## Setting the lattice parameter a of Cu2ZnSnSe4 (I-42m) through the share of Se replaced by Ge

Calculations with optPBE-vdW in VASP 6.6.1 are used to find at which share of Se replaced by Ge the lattice parameter a of Cu2ZnSnSe4 (I-42m) comes to 5.7821 Å, within 0.0020 Å. Calculations can be done at 0, 6.25, 12.5 and 25 % only.

A first calculation at 6.25 % yields 5.7882 Å. The result exceeds the target. With one point the direction is unknown, so we try 25 %, which gives 5.7202 Å. The target is bracketed by 6.25 % and 25 %. A run at 12.5 %, in between, gives 5.7825 Å. The result meets the target of 5.7821 Å within the tolerance. The search ends after three runs.